# Matching a wanted density among crystals of space group Ccce

We look for a crystal among 9 crystals of space group Ccce with a density of 2.77 g/cm³, to within 0.20 g/cm³. Each run covers one candidate, with PBE in VASP 6.6.1.

The mean atomic mass is available for all candidates:

| candidate | mean atomic mass (u) |
|---|---|
| B | 10.8 |
| W2Mo | 154.5 |
| Ge | 72.6 |
| ZrH4 | 19.1 |
| TmI4 | 135.3 |
| AlAs4 | 65.3 |
| Mg4Se | 35.2 |
| C | 12.0 |
| WSi4 | 59.2 |

Among crystals of space group Ccce, a higher mean atomic mass has mostly gone with a higher density in earlier results, and the choice follows this. Run 1, W2Mo: 13.51 g/cm³. Above target. The next candidate, B, has a lower mean atomic mass of 10.8 u and gives 2.65 g/cm³. This crystal is therefore the one looked for. Search complete after two runs.